Adjusting the share of S replaced by Se to set the lattice parameter b of ZrHfS4 (single layer)

For ZrHfS4 (single layer), the aim was to find the share of S replaced by Se at which the lattice parameter b came to 6.4371 Å, to within 0.0090 Å. This was done by calculations with PET-MAD-S 1.6+D3(BJ), using UPET. Only the settings 0, 25, 50, 75 and 100 % were open to calculation.

Starting at 0 %, the calculation gave 6.3567 Å. A value that was too low came from the first run, which had used the outermost setting. This left settings on a single side, and the run with 25 % that came next gave 6.3986 Å. A straight line through the last two runs reached the target at about 48 %. The nearest available setting was 50 %, which gave 6.4354 Å. This lay within the tolerance of the target, and the search ended there after three runs.